This section seeks, among 15 crystals that contain lithium, a crystal whose minimum direct gap equals 3.62 eV to within 0.10 eV, with each candidate calculated in turn using RPBE as implemented in GPAW. Structural relaxation had been performed earlier with PBE, and the resulting crystal structures were used as they were. Each candidate's mean atomic mass is available beforehand and is given in the following table.

```
candidate       structure  mean atomic mass (u)
LiNbO3                R3c                 29.57
Li2Sc2SiGe3O12         P1                 27.09
Li2TaNbS6              R3                 48.01
Li2TaNbO6           Fm-3m                 38.37
KLiTaNbO6              R3                 41.59
Li2TaNbO6              R3                 38.37
Li2TiWO6               R3                 34.16
Li2TaVO6               R3                 34.18
LiTaNbAgO6             R3                 48.47
Li2TaAsO6             R-3                 36.57
Li2CO3               C2/c                 12.31
Li2TaSbO6             R-3                 41.26
LiTaO3             P4/mbm                 47.18
Li2TaVO6              R-3                 34.18
KLiTa2O6               R3                 50.39
```

The choice of candidates is guided by earlier results for crystals that contain lithium, in which the minimum direct gap is mostly smaller where the mean atomic mass is higher.

The first candidate is Li2CO3, and its minimum direct gap is calculated to be 5.34 eV.

The result is too high, so a candidate with a higher mean atomic mass is needed, and LiNbO3, at 29.57 u, gives 3.57 eV.

The search concludes with LiNbO3, which reaches 3.57 eV and so meets the target of 3.62 eV after two runs.